Which pressure gives LiAgSb2F12 (R-3m) the wanted mean nearest-neighbour distance

We search for the pressure that brings the mean nearest-neighbour distance of LiAgSb2F12 (R-3m) to 1.9205 Å, allowing 0.0030 Å, using PET-MAD-S 1.6 in UPET 0.3.1. The available runs cover 0, 2.5, 5, 7.5 and 10 GPa and no other settings.

The search begins at 0 GPa, which gives 1.9390 Å.

So far the result is too high. It is known that pressure usually brings the atoms closer together. This points to 5 GPa as the next setting, which yields 1.9099 Å.

A linear estimate from the last two runs puts the target near 3.2 GPa. We run at 2.5 GPa, the closest available setting, and obtain 1.9225 Å.

With this, the target is met and the search is complete.